Matching a wanted band gap with one of the crystals that contain aluminium

We look for a band gap of 5.362 eV, within 0.200 eV, among 13 crystals that contain aluminium, calculating one candidate at a time with PBE0@PBE in GPAW 26.7.0. Before these calculations, the structures had been relaxed with a different method, PBE. Each candidate's mean atomic mass is already available:

```
candidate	structure	mean atomic mass (u)
Na2ZrAlBO6	R3m	25
Al3Ga2As2P3	Imm2	46
Al7Sb3As3P	P1	58
Al3Sb2As	P3m1	67
Al2SbP	P-4m2	52
Al3Ga2As2P3	Cm	46
Al2AsP	Cm	40
Al4SbAs3	P-43m	57
Rb2Al2Sb2O7	P-3m1	45
AlInS3	R3c	48
LaAlO3	R-3c	43
GaAlP2	P-4m2	40
AlGaO3	R-3	29
```

Among crystals that contain aluminium, a higher mean atomic mass mostly goes with a smaller band gap, according to earlier results. This helps us choose.

1. Candidate one is Al4SbAs3, and its band gap is 1.948 eV.
2. Since the value is too low, the next candidate has a lower mean atomic mass: Al2AsP with 40 u, giving 2.819 eV.
3. Too low. We pick a crystal with a lower mean atomic mass, Na2ZrAlBO6 (25 u), and get 5.382 eV.

This is the crystal we were looking for.